Finding the biaxial strain in the (11-20) plane at which Al2GaInN4 (P3m1) reaches a set effective hole mass

The task is to find the biaxial strain in the (11-20) plane at which Al2GaInN4 (P3m1) has an effective hole mass of 0.704 mₑ, to within 0.004 mₑ. I use PBEsol in Quantum ESPRESSO 7.5 for the runs. The workflow only runs at a fixed set of settings, so I can choose among -1, 0, +1 and +2 % and no other values.

The first run, at 0 %, gives 0.740 mₑ. This is too high. To learn which way to move, I run a second point at -1 %, which gives 0.752 mₑ.

The last step went the wrong way, so I run at +1 %, on the other side. It gives 0.705 mₑ. The search is complete after three runs, as the result falls within the tolerance.